Question: at which biaxial strain in the (010) plane does the minimum direct gap of ZnSiN2 (Pna2_1) reach 4.78 eV, within 0.02 eV? Calculations with HSE06@PBE in GPAW answer it. The geometries come from an earlier relaxation with r2SCAN. The calculations can be done at 0, +0.8, +1.6 and +2.4 % and at no other setting.

Start at 0 %. Result: 5.20 eV. The first run used a setting at one end of the range. Its result was too high. Only settings on one side remain. The next run uses +0.8 % and gives 5.11 eV.

The step was in the right direction. It was too small. At +1.6 % the value is 4.95 eV. A straight line through the last two runs reaches the target at about +2.45 %. The nearest available setting is +2.4 %. It gives 4.79 eV. This lies within the tolerance. The search ends.